The biaxial strain in the (0001) plane at which the minimum direct gap of SiC (P6_3mc) reaches 4.17 eV, within 0.03 eV, was sought by calculations at the G0W0@PBEsol level with VASP 6.6.1. The geometries used were obtained from a preceding relaxation with PBE. For this search, computations are limited to the settings 0, +1.5, +3 and +4.5 %.

At 0 %, a value of 4.27 eV was obtained in the first run.

A value above the target was obtained in the first run, which used a setting at one end of the range. The search is therefore continued on the one remaining side, with +3 %. The result is 4.11 eV.

Drawing a straight line through the last two points yields about +1.9 % for the target. The next run was therefore performed at +1.5 %, giving 4.26 eV.

The target of 4.17 eV is bracketed by the results for +1.5 % and +3 %, two neighbouring settings, yet it is not met within the tolerance by either. Of the two, +3 % comes closest, with 4.11 eV. If a straight line is drawn between the results, the target is reached at about +2.4 %.